The aim is to find, among 9 crystals of space group P31m, one whose lattice parameter a comes to 5.53 Å, within 0.07 Å. I ran PBEsol in SIESTA 5.4.2 for one candidate at a time. Here are the candidates with their mean atomic mass, which I had before the search.

| candidate | mean atomic mass (u) |
|---|---|
| Sc2AlB3N6 | 19.4 |
| Al6PN5 | 21.9 |
| MgZn2Cd3O6 | 49.0 |
| MgZn3Cd2O6 | 45.1 |
| Mn3Co3SO5 | 37.8 |
| ScAl2B3N6 | 17.9 |
| Al6P5N | 27.6 |
| Mg3Si2GeSb6 | 77.7 |
| Si9GeSn2 | 46.9 |

Earlier results show that, among crystals of space group P31m, a higher mean atomic mass mostly goes with a larger lattice parameter a. This guided which candidate I tried next.

The search began with ScAl2B3N6, which gave a lattice parameter a of 5.08 Å. The value lies below the target, so I went on to Al6P5N, whose mean atomic mass is higher (27.6 u). It gave 6.48 Å. A linear estimate from the last two results points to a mean atomic mass of about 21.0 u. Among those left, Al6PN5 with 21.9 u comes closest, and its result was 5.62 Å. Following a straight line through the last two results leads to a mean atomic mass of about 21.3 u. I ran Sc2AlB3N6, the nearest remaining candidate at 19.4 u, and obtained 5.18 Å. After four runs, I stopped the search without a match. Judging from the results so far and the rule that guided the search, the wanted crystal should have a mean atomic mass between 19.4 u and 21.9 u, but none of the untried candidates lies in that range. The closest result was that of Al6PN5, at 5.62 Å.